Using tblite with GFN1-xTB, several runs were made to find the biaxial strain in the (001) plane at which TaW6 (C2/m) has a density of 18.570 g/cm³, allowing a difference of 0.030 g/cm³. Only a fixed set of settings is available for the runs, namely -3.6, -2.4, -1.2 and 0 %.

A first run is made at 0 %, and it gives 18.358 g/cm³. Because stretching a crystal usually lowers its density, and the value at this point is too low, it makes sense to move to -2.4 %. This run gave 18.802 g/cm³. Drawing a straight line through the last two results puts the target at about -1.1 %. The closest available setting is -1.2 %, and there the value is 18.585 g/cm³. This meets the target of 18.570 g/cm³ within the tolerance, and the search ends.